### Search over biaxial strain in the (001) plane for a target volume per atom in BaGa4Cu3 (P4/mmm)

Calculations with PET-OMat-S in UPET were used to determine at which biaxial strain in the (001) plane the volume per atom of BaGa4Cu3 (P4/mmm) comes to 19.626 Å³, within 0.010 Å³. Runs are available at 0, +0.5, +1 and +1.5 % and at no other settings, which means the setting in question can only be one of these.

A first calculation at 0 % yields 19.335 Å³. It is known that stretching a crystal usually gives it more volume. With the current value too low, this pointed the search toward +0.5 %, and the run there gave 19.423 Å³. From a straight line through the last two runs, the target should be reached at about +1.65 %. The next run is therefore made at +1.5 %, the nearest setting available, and gives 19.620 Å³. The result is within the tolerance of the target, which concludes the search.